Which of the 10 crystals that contain germanium has a maximum zone-centre phonon frequency without LO shift of 94 cm⁻¹, within 10 cm⁻¹? To answer this, candidates were calculated one after another with PET-MAD-S 1.6 in UPET.

Prior calculations have established the mean nearest-neighbour distance of all the candidates, and we summarise them as follows.

```
candidate,structure,mean nearest-neighbour distance (Å)
GePb2,fluorite,3.10
Ge3C,P-4m2,2.16
SiGe2Pb,P-4m2,2.52
Ge4Te3Se,Cm,2.71
LiHfGe,I4/mmm,2.70
Ta3Si5Ge,C2,2.56
Zr2Ge2PI,P4mm,2.73
W5Si7Ge3,Fmm2,2.60
Mo2Si3Ge,P4mm,2.58
HfTi3Ge4,Pmmm,2.63
```

For crystals that contain germanium, previous calculations indicate that those with a larger mean nearest-neighbour distance mostly have a lower maximum zone-centre phonon frequency without LO shift, and the next candidate was chosen on this basis. The search started with HfTi3Ge4, yielding 304 cm⁻¹. With the result above the target, the search moved to GePb2, whose mean nearest-neighbour distance is larger at 3.10 Å, and obtained 91 cm⁻¹. As the value lies within the tolerance, this is the crystal sought, found after two runs.